The question addressed was at what biaxial strain in its plane the minimum direct gap of BiAsTeSe2 (single layer) would be 1.074 eV, with a tolerance of 0.005 eV. It was answered by a series of PBE calculations in GPAW 26.7.0. The calculations were restricted to -2, -1, 0, +1 and +2 %, and no other settings were available.

At 0 %, the initial calculation yielded 1.131 eV. The result exceeded the target. With only one run, the direction of change was not yet known, so a further run was made at -2 %, which gave 1.181 eV. A linear estimate put the target at approximately +2.3 %. The closest setting that could be used was +2 %, where the result was 1.077 eV. The value was within the tolerance, so the search concluded after three runs.